Finding the pressure that gives AlSb (zinc blende) a target volume per atom

Here we search for the pressure that brings the volume per atom of AlSb (zinc blende) to 26.118 Å³ within 0.200 Å³, using PBEsol in VASP 6.6.1. Our choice is restricted to 0, 2, 4 and 8 GPa, because these are the only settings at which a run can be done.

The starting run at 0 GPa comes out at 29.337 Å³. At this point the value is too high. Recall that pressure lowers the volume per atom. Following this, we move to 2 GPa, which gives 28.345 Å³. The linear estimate from the two latest results is about 6.5 GPa. The closest setting to that is 8 GPa, which gives 26.141 Å³. With this, we are within the tolerance of the target, and no further runs are needed.